### Which of the crystals of space group Pm comes closest to the wanted longitudinal speed of sound

The goal is a longitudinal speed of sound of 5.9 km/s, within 0.2 km/s, among 12 crystals of space group Pm. The candidates are calculated one by one with PET-OMat-S+D3(BJ) in UPET. We start from the volume per atom of each candidate, which earlier calculations provide, as shown in the following table.

\begin{tabular}{lr}
\hline
candidate & volume per atom (Å³) \\
\hline
Y3Al3Sb2N8 & 14.031 \\
Si5GeN8 & 10.761 \\
Zn2TeSe & 25.327 \\
Nb3Al3N8 & 13.486 \\
BiSb3Te6 & 32.446 \\
Si5SnN8 & 11.292 \\
Si2Ge3SnN8 & 12.380 \\
Mg3HgSeS3 & 23.926 \\
Sc6AlInN8 & 11.062 \\
AlGaInSbAs2 & 26.669 \\
Si3Ge2SnN8 & 11.942 \\
AlGaInAs3 & 24.637 \\
\hline
\end{tabular}

To pick candidates, we rely on what earlier results for crystals of space group Pm show: those with a larger volume per atom mostly have a lower longitudinal speed of sound. A first calculation for Mg3HgSeS3 gives a longitudinal speed of sound of 4.4 km/s. Below target. A candidate with a smaller volume per atom is taken: Y3Al3Sb2N8, volume per atom = 14.031 Å³, giving 5.8 km/s. That matches the target of 5.9 km/s closely enough, and this crystal is the one the search was after.